Adjusting biaxial strain in the (001) plane to obtain a given strain normal to the plane for ZrTiSi2Ge2 (P2)

I want to find the biaxial strain in the (001) plane at which ZrTiSi2Ge2 (P2) has a strain normal to the plane of −0.189 %, within 0.040 %. For this, I run r2SCAN calculations in VASP. I can run the calculations only at the following settings: -1, -0.5, +0.5 and +1 %.

The first run, at +1 %, gives −0.378 %. The result so far is too low. Since a crystal that is stretched in a plane usually gets thinner across it, I move to −0.5 %, which gives 0.194 %. The linear estimate from the last two runs is about +0.50 %. The closest setting is +0.5 %. It gives −0.193 %. The result lies within the tolerance. I end the search after three runs.